For ZrWN2 (P-6m2), the mean nearest-neighbour distance depends on the strain along [0001] under uniaxial stress. Runs with PBEsol in VASP find the strain along [0001] under uniaxial stress that gives 2.185 Å, within 0.001 Å. Only the settings 0, +1, +2 and +3 % can be computed.

Run 1 is at +3 %. It gives 2.189 Å.

The value is too high. We know that stretching a crystal usually moves its atoms apart. So we move to +2 %. The result is 2.185 Å.

This matches 2.185 Å within the tolerance. The search stops after two runs.